Which pressure gives Si3P4 (P6_3/m) a lattice parameter a of 9.656 Å, within 0.008 Å? Runs with PET-OMat-S in UPET are used to find it. Runs are available only at 0, 1, 2, 3 and 4 GPa.

The search starts at 0 GPa. The result is 9.777 Å.

So far the result is too high. Because pressure usually shortens the lattice parameters, the search moved to 2 GPa. That run gave 9.696 Å.

From a straight line through the last two runs, the target lies at about 3.0 GPa. At 3 GPa, the nearest setting, the result is 9.659 Å.

No further runs are needed. The tolerance is met.